# Which of the crystals that contain yttrium has the wanted effective electron mass

We look for a crystal with an effective electron mass of 0.772 mₑ, allowing 0.040 mₑ. There are 12 candidates, all crystals that contain yttrium. The calculations use PBEsol in Quantum ESPRESSO 7.5, one candidate at a time.

Earlier calculations give the band gap of each candidate. The table lists them.

```
candidate,structure,band gap (eV)
YGa2N3,Cm,1.177
La3YO6,Pm,3.765
Ba3Y2O6,I4/mmm,2.615
RbYS2,R-3m,2.154
YAlO3,R3,4.064
LaYAl2O6,Pmma,3.949
Y2AsPO8,I-4m2,4.186
YGaIn4N6,Cm,0.639
YSc4AlIn2N8,Pm,0.850
YSc4Al3N8,Pm,0.392
Y2C3N6,C2/m,2.366
Y3Al2InN6,P31m,1.197
```

The rule for crystals that contain yttrium is simple. A larger band gap mostly comes with a larger effective electron mass. So band gap guides the search.

The first candidate is YGaIn4N6. Its effective electron mass comes out as 0.109 mₑ. That is too low. So a crystal with a larger band gap is next: Ba3Y2O6, with 2.615 eV. It gives 1.291 mₑ. Linear estimate for the band gap: about 1.747 eV. Nearest remaining candidate: RbYS2, with 2.154 eV. Result: 0.530 mₑ. A straight line through the last two results puts the target at a band gap of about 2.301 eV. Of those left, Y2C3N6 comes nearest, with 2.366 eV. It gives 0.782 mₑ. So this is the crystal we wanted. It meets 0.772 mₑ.